We are looking among 11 crystals of space group P1 for one with a mean nearest-neighbour distance of 2.4903 Å, give or take 0.0300 Å. Each candidate is calculated separately with PBE in VASP 6.6.1. The mean atomic mass of each candidate is already known and listed here.

| candidate | mean atomic mass (u) |
|---|---|
| AlGa3In2As3P3 | 65.3 |
| HfSi2PbN4O2 | 53.0 |
| Ta2Nb2As3P | 100.4 |
| AlGaIn6P8 | 64.6 |
| Mg4HfSi2SnN8 | 35.2 |
| Ba4SnPb3S8 | 96.6 |
| Ga7Sb3As3P | 79.2 |
| TaNbAl2N4O2 | 41.6 |
| ZnAg2SiSe4 | 78.1 |
| Li2AsPSe4 | 54.5 |
| In4Sb2AsP | 101.1 |

For crystals of space group P1, earlier results point to a pattern: when the mean atomic mass is higher, the mean nearest-neighbour distance is mostly larger as well. We choose candidates with that in mind.

The first calculation, for Mg4HfSi2SnN8, gives a mean nearest-neighbour distance of 1.9157 Å. Since that is too low, we choose ZnAg2SiSe4, with a higher mean atomic mass of 78.1 u, and obtain 2.4051 Å. The linear estimate from the last two results is a mean atomic mass of about 85.6 u. Of those left, Ga7Sb3As3P is nearest at 79.2 u: 2.4993 Å. That matches the target 2.4903 Å within the tolerance, so this is the crystal we wanted.